Problem: at which biaxial strain in the (0001) plane does the effective electron mass of ZnGeN2 (R-3m) reach 0.62 mₑ, within 0.01 mₑ? Calculations with PBEsol in Quantum ESPRESSO answer this. The setting must be one of -2.4, -1.2, 0, +1.2 and +2.4 %, as no other runs are possible.

Run one is made at 0 % and gives 0.43 mₑ. Since the value is too low and a single run gives no direction, a second run follows at -1.2 %, with 0.39 mₑ.

The last step went the wrong way, so the next run is at +1.2 %, on the other side. It gives 0.50 mₑ. Next comes +2.4 %, the available setting nearest to +3.8 %, where a straight line through the last two runs reaches the target. It gives 0.62 mₑ. Here the result meets the target of 0.62 mₑ within the tolerance, and the search is finished.